The question is which of 11 crystals of space group R-3m that contain silicon has a Fermi velocity of 7.9 ×10⁵ m/s, within 0.2 ×10⁵ m/s. I calculate the Fermi velocity with PBEsol in GPAW 26.7.0, one candidate at a time.

Earlier calculations give the volume per atom for each candidate, as follows.

```
candidate  volume per atom (Å³)
Si3Ge                      22.4
LaPt2Si                    19.9
TiWSi2                     15.7
VSiO2                       9.6
Zr2SiC                     15.7
Nb2SiC                     13.9
Ta2SiC                     13.8
Si3C                       15.4
Si3Sn                      24.9
MgSi2                      19.0
V2SiC                      11.3
```

My choice follows a trend from earlier results for crystals of space group R-3m that contain silicon: a larger volume per atom mostly means a higher Fermi velocity.

The first calculation, for Ta2SiC, gives a Fermi velocity of 5.3 ×10⁵ m/s. That is too low, so the next candidate should have a larger volume per atom. I chose LaPt2Si, whose volume per atom is 19.9 Å³. It gives 6.2 ×10⁵ m/s. Since the result is below the target, I picked a crystal with a larger volume per atom: Si3Sn, at 24.9 Å³. It gives 7.9 ×10⁵ m/s. That is within tolerance of the target, so this is the crystal the search was for.